## Targeting a given maximum zone-centre phonon frequency without LO shift within crystals of three elements

The search covers 12 crystals of three elements, with the aim of finding a maximum zone-centre phonon frequency without LO shift of 550.10 cm⁻¹ (tolerance 20.00 cm⁻¹). Candidates were calculated one after another with MACE-MPA-0 in MACE.

The candidates and their mean nearest-neighbour distances, as obtained in earlier calculations, are as follows.

```json
[
  {"candidate": "Mn3CrO8", "structure": "C2/m", "mean nearest-neighbour distance (Å)": 1.916},
  {"candidate": "ZrTaSi2", "structure": "P4/mmm", "mean nearest-neighbour distance (Å)": 2.614},
  {"candidate": "Co4GeSn", "structure": "P-6m2", "mean nearest-neighbour distance (Å)": 2.415},
  {"candidate": "Mg2BiCl", "structure": "R3m", "mean nearest-neighbour distance (Å)": 2.648},
  {"candidate": "PtIrGe2", "structure": "Pmn2_1", "mean nearest-neighbour distance (Å)": 2.503},
  {"candidate": "HfSnO3", "structure": "P4mm", "mean nearest-neighbour distance (Å)": 2.127},
  {"candidate": "Si3Sn2O10", "structure": "Imm2", "mean nearest-neighbour distance (Å)": 1.696},
  {"candidate": "HfW5N6", "structure": "P-31m", "mean nearest-neighbour distance (Å)": 2.185},
  {"candidate": "HfSnO3", "structure": "cubic perovskite", "mean nearest-neighbour distance (Å)": 2.243},
  {"candidate": "Al4AsP3", "structure": "R3m", "mean nearest-neighbour distance (Å)": 2.387},
  {"candidate": "V3Ni8Mo", "structure": "C2/m", "mean nearest-neighbour distance (Å)": 2.520},
  {"candidate": "Ni2HgGe", "structure": "Heusler", "mean nearest-neighbour distance (Å)": 2.662}
]
```

Earlier results for crystals of three elements show that those with a larger mean nearest-neighbour distance mostly have a lower maximum zone-centre phonon frequency without LO shift. This trend guided the choice of candidates.

The first candidate is Ni2HgGe, with a maximum zone-centre phonon frequency without LO shift of 148.49 cm⁻¹.

Since the value falls short of the target, HfW5N6 was taken next because of its smaller mean nearest-neighbour distance of 2.185 Å. The result is 600.76 cm⁻¹.

Linear estimate: a mean nearest-neighbour distance of about 2.238 Å. Nearest remaining candidate: HfSnO3 (cubic perovskite), with 2.243 Å. Result: 552.34 cm⁻¹.

With this result within the tolerance, the search is complete. It required three runs.